Calculations with PBEsol in SIESTA are used to find at which biaxial strain in the (110) plane the minimum direct gap of CdGeP2 (I-42d) comes to 0.56 eV, within 0.01 eV. The choice of setting is limited to 0, +0.8, +1.6 and +2.4 %.

The search begins at +1.6 %, which gives 0.65 eV.

This is too high. One run does not show which way to go, so a second run is made at 0 %. It gives 0.78 eV.

A straight line through the last two runs reaches the target at about +2.71 %. The nearest available setting is +2.4 %. It gives 0.56 eV.

This value is within the tolerance of the target. The search took three runs in total.

Table of all runs, in the order carried out:

```
strain (%),minimum direct gap (eV)
1.6,0.65
0,0.78
2.4,0.56
```